## On the choice of pressure that gives Cs2TeI6 (Fm-3m) a desired volume per atom

We ask what pressure brings the volume per atom of Cs2TeI6 (Fm-3m) to 47.15 Å³, allowing a deviation of 0.30 Å³. The answer is sought through calculations with MACE-MPA-0 in MACE 0.3.16. The search is confined to the settings 0, 0.5, 1, 1.5 and 2 GPa, since these are the only ones at which a run can be made.

The first run, at 1 GPa, gives 45.21 Å³. It is known that pressure lowers the volume per atom. With the current value too low, this fixes the side on which the search must continue, and the run with 0 GPa returned 49.58 Å³. The last two runs, joined by a straight line, suggest that the target is reached at about 0.56 GPa. We therefore take 0.5 GPa, the nearest setting, and obtain 46.98 Å³. That is close enough to 47.15 Å³, so no further run is needed.